**Tuning the transverse speed of sound of NaCl (rock salt) by share of Cl replaced by Br**

We want the share of Cl replaced by Br at which NaCl (rock salt) has a transverse speed of sound of 1.957 km/s, to within 0.040 km/s. To find it we run PBEsol in VASP 6.6.1 at several settings. Calculations can be done at 0, 25, 50, 75 and 100 %, and at no other setting.

At 75 % the result is 2.055 km/s. Above target. To learn which way the value moves, we run at 25 % as well and obtain 2.403 km/s. A straight line through the last two runs reaches the target at about 89 %. The nearest setting we can use is 100 %, and it gives 1.946 km/s. That meets the target of 1.957 km/s within the tolerance, so no further runs are needed.